# Tuning the transverse speed of sound of CaS (rock salt) by share of Ca replaced by Ba

The aim is to find the share of Ca replaced by Ba at which the transverse speed of sound of CaS (rock salt) reaches 3.9 km/s, within 0.1 km/s. This is determined from PET-OMAD-S calculations in UPET 0.3.1. The available settings are limited to 0, 25, 50 and 100 %.

At 100 %, the first calculation gives 2.3 km/s.

Starting from an extreme setting gave a value that is too low. That leaves settings on one side only, and the next run, with 25 %, gives 3.3 km/s.

The last step went the right way but not far enough, so the next run is at 0 %. It gives 3.9 km/s.

This meets the target within the tolerance. The search ends after three runs.

All runs are summarised below in order of execution.

| share replaced (%) | transverse speed of sound (km/s) |
|---|---|
| 100 | 2.3 |
| 25 | 3.3 |
| 0 | 3.9 |